### Identifying a crystal with a prescribed minimum direct gap among crystals that contain molybdenum

Which of 15 crystals that contain molybdenum has a minimum direct gap of 1.550 eV, within a tolerance of 0.040 eV? To answer this, the minimum direct gap of individual candidates is calculated in turn with LDA in Quantum ESPRESSO. Structural relaxation had been carried out beforehand with rev-vdW-DF2, and the resulting structures were used without further change.

Values of the mean atomic mass, available beforehand for every candidate, are collected in the table below.

```
candidate	structure	mean atomic mass (u)
WMoTe4	Pmma	131.7
WMoTe2Se2	P-6m2	115.5
Mo2TeSe2S	P3m1	84.9
WMoTe4	P-6m2	131.7
W3MoS8	Imm2	75.3
WMoTe4	P-3m1	131.7
MoTeSe	P-6m2	100.8
MoSeS	P6_3mc	69.0
Mo2Te3S	P3m1	101.1
Mo4Te7Se	Pm	113.0
W3MoSe8	P-6m2	106.6
WMo3Te6S2	Imm2	108.5
WMo3S8	P-6m2	60.7
W3MoS8	P-6m2	75.3
WMo3Te4S4	Pm	92.5
```

As earlier results for crystals that contain molybdenum show, those with a higher mean atomic mass mostly have a smaller minimum direct gap, and this relationship informs the order in which candidates are examined.

1. The first candidate is WMoTe4 (P-6m2), with a minimum direct gap of 0.915 eV.
2. The result is below the target, which points to a crystal with a lower mean atomic mass. For WMo3Te4S4, with a mean atomic mass of 92.5 u, the value obtained is 0.985 eV.
3. Since the result falls short of the target, the next candidate is chosen with a lower mean atomic mass. This is WMo3S8, with a mean atomic mass of 60.7 u, and its calculation yields 1.533 eV.

With a value of 1.533 eV, WMo3S8 lies within the tolerance of the target, and three runs suffice.